This search runs through 9 crystals that contain bismuth, one r2SCAN calculation in the unnamed plane-wave code at a time, until a formation energy of -0.503 eV/atom, within 0.030 eV/atom, turns up.

We already know the mean atomic mass for all candidates. Here are the values.

| candidate | structure | mean atomic mass (u) |
|---|---|---|
| AuBi4 | Ccce | 206.58 |
| EuBi3 | P4/mmm | 194.72 |
| LiBiTe2 | R-3m | 117.78 |
| Zr6GeBi2 | P-62m | 115.33 |
| Bi4AsIO4 | C2/m | 110.17 |
| CuBiF4 | Cmmm | 58.09 |
| Bi2IBrO2 | Pmn2_1 | 109.46 |
| AlGa2Cd3Bi3Te3 | Cm | 126.12 |
| LiBiTeO6 | Imma | 48.83 |

Among crystals that contain bismuth, a higher mean atomic mass mostly goes with a higher formation energy, according to earlier results. The search uses this to pick its next candidate. The search starts with Bi2IBrO2. Its formation energy is -1.116 eV/atom. That is too low, so we pick a crystal with a higher mean atomic mass: EuBi3, with 194.72 u. It gives -0.511 eV/atom. With that, the search finds its crystal and ends.